## Setting the band gap of ZrS2 (P2_1/c) by adjusting the biaxial strain in the (010) plane

Which biaxial strain in the (010) plane brings the band gap of ZrS2 (P2_1/c) to 0.64 eV, within 0.01 eV? optB88-vdW calculations in CP2K give the answer. The structures were relaxed beforehand with PBEsol, a different method. Settings are limited to -1.6, -0.8, 0, +0.8 and +1.6 %.

Starting at 0 % gives 0.56 eV. This is below the target. With a single run the direction is unclear, so +1.6 % is tried next: 0.73 eV. A straight line through the two latest runs hits the target at about +0.75 %. At +0.8 %, the nearest available setting, the result is 0.64 eV. This meets the target of 0.64 eV within tolerance, and no further runs are needed.

The runs described above are listed below in the order they were made.

| strain (%) | band gap (eV) |
|---|---|
| 0 | 0.56 |
| 1.6 | 0.73 |
| 0.8 | 0.64 |